For SnO (Pmn2_1), we search for the biaxial strain in the (010) plane that gives a density of 6.143 g/cm³, within 0.020 g/cm³, using r2SCAN+rVV10 as implemented in the unnamed code. We compute this quantity only at -3, -2, -1 and 0 %.

A first calculation at 0 % gives 5.880 g/cm³. Because stretching a crystal usually lowers its density and the present value is too low, we choose −2 % as the next setting. It gives 6.079 g/cm³. The straight line through the two most recent points crosses the target at roughly −2.6 %. Running at −3 %, as close as the settings allow, gives 6.182 g/cm³. The results for −3 % and −2 % enclose the target of 6.143 g/cm³, but the available settings do not allow a closer approach. The nearest result comes from −3 % and equals 6.182 g/cm³. Linear interpolation gives an estimate of about −2.6 % for the target.